## Which of the crystals of three elements has the wanted density

Which of 9 crystals of three elements has a density of 7.299 g/cm³, within 0.100 g/cm³? We answer this by calculating the density with PBE in the unnamed plane-wave code, one candidate after the other. To guide the choice, here is the mean atomic mass of every candidate, known before the search.

| candidate | mean atomic mass (u) |
|---|---|
| In6BiSb5 (P-4m2) | 126 |
| Al7Co4Rh3 (P3m1) | 52 |
| HfWO5 (Amm2) | 63 |
| TiSiO4 (P-42_1m) | 23 |
| LuNbSi2 (Pmc2_1) | 81 |
| AlCuO2 (R3m) | 31 |
| Sc3Ga2N5 (C2/m) | 34 |
| Co4Si3Ge (R3) | 49 |
| TiGaO3 (cubic perovskite) | 33 |

For crystals of three elements, earlier results suggest that the density is mostly higher when the mean atomic mass is higher. The choice of candidates follows this trend.

1. The search begins with TiSiO4, whose density is 4.161 g/cm³.
2. The target lies above this result, so the search continues with LuNbSi2, which has a higher mean atomic mass of 81 u. It yields 7.771 g/cm³.
3. From a straight line through the last two points, the target should lie near a mean atomic mass of 73 u. Among the remaining candidates, HfWO5 (63 u) is closest, and it yields 7.270 g/cm³.

This is the crystal the search was looking for.